Out of 11 films with (10-10) faces, the goal is one with an ionisation energy of 4.2 eV, within 0.1 eV. Candidates are calculated one after another with PBE in VASP 6.6.1. The band gap of every candidate is available from previous calculations, listed below.

```
candidate,crystal structure,film,band gap (eV)
LiZnSb(10-10),P6_3mc,11.6 Å,0.204
TiTl2As2S6(10-10),P-3,5.7 Å,0.952
SiC(10-10),P6_3mc,"8.1 Å, H-capped",2.751
In2SbAs(10-10),–,"8 Å, Sb at the surface",0.275
InAs(10-10),wurtzite,3.8 Å,1.314
GaN(10-10),wurtzite,13.9 Å,1.471
ScInO3(10-10),P6_3/mmc,12.0 Å,1.403
Si5PbC6(10-10),P31m,9.6 Å,1.506
AlAs(10-10),wurtzite,10.5 Å,1.562
AlGa2In3N6(10-10),P31m,10.1 Å,0.819
SiSn(10-10),wurtzite,"11.1 Å, H-capped",0.845
```

For films with (10-10) faces, previous results suggest that the band gap and the ionisation energy tend to rise together. So a candidate with a larger band gap is likely to have a higher ionisation energy as well.

I started with ScInO3(10-10), which gives 5.4 eV. We are above the target, so I chose In2SbAs(10-10), which has a smaller band gap (0.275 eV). The calculation gives 4.3 eV. So this crystal is the one, found after two runs.